Finding the share of I replaced by Br that gives CuI (zinc blende) a chosen band gap

At which share of I replaced by Br does the band gap of CuI (zinc blende) come to 0.497 eV, within 0.030 eV? We determine this with PBEsol in FLEUR. The available settings are 0, 25, 50, 75 and 100 %, and no others.

The search begins at 75 %, where the result is 0.560 eV.

The value is too high. With only one run we cannot tell the direction, so we try 100 % as well and obtain 0.423 eV.

No available setting meets the target. The neighbours 75 % and 100 % bracket 0.497 eV, yet both miss it by more than the tolerance. 75 % comes closest, at 0.560 eV, and linear interpolation places the target near 86 %.